Screening point defects in crystals that contain selenium by change in volume per atom

We search 12 point defects in crystals that contain selenium for one with a change in volume per atom of 3.695 %, within 0.200 %. One candidate at a time is calculated with r2SCAN+D3(BJ) in GPAW 26.7.0.

The table below lists the distance to the site's neighbours for each candidate. These values come from earlier calculations.

| candidate | crystal structure | defect | mean distance to neighbours (Å) |
|---|---|---|---|
| Pt2SnSe6 | P-3m1 | 25% In | 2.72 |
| Ta2Se | P4/nmm | P-doped, cell of 24 atoms | 2.57 |
| ZrSnSeS3 | P3m1 | Cl-doped, cell of 24 atoms | 2.76 |
| GaIn3Se4 | P3m1 | 25% Sb, −2% biaxial strain in the (0001) plane | 2.89 |
| PtSe2 | CdI2 type | Rh-doped, cell of 27 atoms | 2.49 |
| WSe2 | P6_3/mmc | Sn-doped, cell of 24 atoms | 2.93 |
| Ga2TeSe | R3m | 25% Bi, −1.2% biaxial strain in the (0001) plane | 2.73 |
| ZrHfSe2S2 | P-3m1 | Bi-doped, cell of 24 atoms | 2.71 |
| TiMoSe4 | P-6m2 | 25% Nb | 2.56 |
| HfTiTe2Se2 | P3m1 | Sn-doped, cell of 24 atoms | 2.81 |
| Nb4Se3S5 | P3m1 | 20% Cl | 2.54 |
| HfTi4Se5S5 | P3m1 | 20% As | 2.59 |

For point defects in crystals that contain selenium, earlier results give a useful rule: when the distance to the site's neighbours is larger, the change in volume per atom is mostly larger too. The choice below follows this rule.

We start with TiMoSe4 with 25% Nb, which gives 0.175 %.

The result is below the target. The next choice is a crystal with a larger distance to the site's neighbours: Sn-doped HfTiTe2Se2, at 2.81 Å. It gives 3.528 %.

This matches the target of 3.695 % within the tolerance, so this crystal is the one we are looking for.